I am searching for the thickness of a film with (11-20) faces that brings the mean nearest-neighbour distance of Mg2Zn2SeS3 (P3m1) to 2.342 Å, within 0.001 Å. Each run is a PET-OMAD-S calculation in UPET. My runs have to be done at one of 3.9, 5.9, 7.9 and 9.8 Å.

Run 1 at 7.9 Å: 2.332 Å. Below target. One run is not enough to choose a direction, so next is 3.9 Å, giving 2.319 Å. The last step went the wrong way, so I went to 9.8 Å, on the other side. It gives 2.343 Å. Close enough to 2.342 Å. Search done.